For HfO2 (P4_2/nmc), we searched for the biaxial strain in the (001) plane at which the minimum direct gap equals 4.909 eV to within 0.006 eV, using PBE as implemented in CP2K. Runs could be performed only at -1.5, -1, -0.5 and 0 %.

We started at −0.5 %, which gives 4.868 eV. The value is below the target. Since one run alone cannot tell us which way to go, we tried −1 % next and obtained 4.909 eV. That result lies within the tolerance, so the search stops after two runs.